## Searching crystals of space group Imm2 for a target density

We calculate the density of 10 crystals of space group Imm2 one by one with MACE-MPA-0 in MACE 0.3.16 until one reaches 4.74 g/cm³ within 0.30 g/cm³. The mean atomic mass of each candidate is already known and appears in the following table.

| candidate | mean atomic mass (u) |
|---|---|
| LiNO2 | 13.2 |
| LaLuAl2O6 | 46.4 |
| Si5Ge | 35.5 |
| WMo3N2 | 83.3 |
| Zn3Te2Se | 88.4 |
| MgZn4O5 | 36.6 |
| VNiPt | 101.6 |
| HfNbGeO6 | 48.9 |
| CaAl2Ga2 | 46.7 |
| In2GeTe2S2 | 88.8 |

Earlier results for crystals of space group Imm2 show that those with a higher mean atomic mass mostly have a higher density. This guides the choice of candidates.

1. Our first calculation, for LiNO2, gives a density of 2.05 g/cm³.
2. Since the result is too low, the next candidate has a higher mean atomic mass. We choose Si5Ge (35.5 u) and obtain 2.82 g/cm³.
3. The last two results, joined by a straight line, point to a mean atomic mass of about 91.1 u. Among the candidates left, In2GeTe2S2 with 88.8 u is nearest, and its result is 5.46 g/cm³.
4. Drawing a straight line through the two latest results, we expect the target at a mean atomic mass of about 74.3 u. We take WMo3N2, at 83.3 u the closest left, and obtain 11.29 g/cm³.
5. Contrary to the rule of thumb, WMo3N2 takes the result further from the target, which shows that the mean atomic mass is not all that counts. Since the result is too high, the next candidate has a lower mean atomic mass. We choose MgZn4O5 (36.6 u) and obtain 4.91 g/cm³.

This crystal is the one the search looks for, so it ends here.